Our task is to find the share of Cd replaced by Zn that brings the lattice parameter c of CdHgTeS (R3m) to 20.7131 Å, within 0.0500 Å. Each trial is a calculation with r2SCAN, run in the unnamed plane-wave code. Only a fixed set of settings can be run: 0, 33.3, 66.7 and 100 %.

Our first run is at 33.3 %. It yields 21.2321 Å. That is too high. One run does not show which way to go, so a second run follows at 66.7 %. It gives 20.9243 Å. A linear estimate from the last two runs puts the target at about 90 %. The closest setting we can use is 100 %, and it gives 20.6846 Å. That is close enough to 20.7131 Å, and we can stop here.